For YHSe (P-6m2) we set out to find the strain along [11-20] under uniaxial stress at which its minimum direct gap reaches 1.59 eV, within 0.01 eV, by calculation with AM05 in SIESTA. The calculations could only be carried out at 0, +0.8, +1.6 and +2.4 %, so the answer has to be read from these settings.

A first run at 0 % yielded 1.76 eV. Since the first result was too high and had come from a setting at the edge of the range, every remaining candidate lay on a single side of it. The search moved to +1.6 %, and this run gave 1.65 eV. A linear estimate from the latest two points places the target at roughly +2.47 %, and the run at the nearest setting, +2.4 %, returned 1.59 eV. The result matches the target of 1.59 eV within the tolerance, and with three runs made the search was finished.